Search among crystals of space group I-4m2 that contain nitrogen for a target band gap

Task: find which of 10 crystals of space group I-4m2 that contain nitrogen has a band gap of 0.19 eV, within 0.03 eV. The band gap is calculated for one candidate at a time with WC in FLEUR. Prior to these calculations, all structures had been relaxed with PBEsol. Candidates and their known mean atomic masses:

```
candidate   mean atomic mass (u)
B3AsN2                      22.6
Ga3P2N                      47.5
Ti2Mo2CN                    52.3
YSc2InN4                    43.7
LiTaNbInN4                  56.5
LiNb2InN4                   45.5
LiTa2InN4                   67.5
In3SbN2                     82.4
Sc2AlN3                     26.5
Al3P2N                      26.2
```

Guiding rule, from earlier results for crystals of space group I-4m2 that contain nitrogen: the mean atomic mass and the band gap mostly move in opposite directions, so a higher mean atomic mass points to a smaller band gap.

The search begins with B3AsN2, for which the result is 0.67 eV.

The value exceeds the target. Next is YSc2InN4, which has a higher mean atomic mass (43.7 u). Result: 0.70 eV.

The value for YSc2InN4 went the wrong way, which shows that mean atomic mass is not all that counts. The search proceeds. Since the result is above target, LiTaNbInN4 is chosen for its higher mean atomic mass of 56.5 u. It gives 0.00 eV.

Linear estimate from the last two points: mean atomic mass about 53.0 u. The closest remaining candidate is Ti2Mo2CN, at 52.3 u, which yields 0.00 eV.

The result is too low. Ga3P2N, with a lower mean atomic mass (47.5 u), follows and gives 0.21 eV.

This is the crystal that was looked for, and the search ends.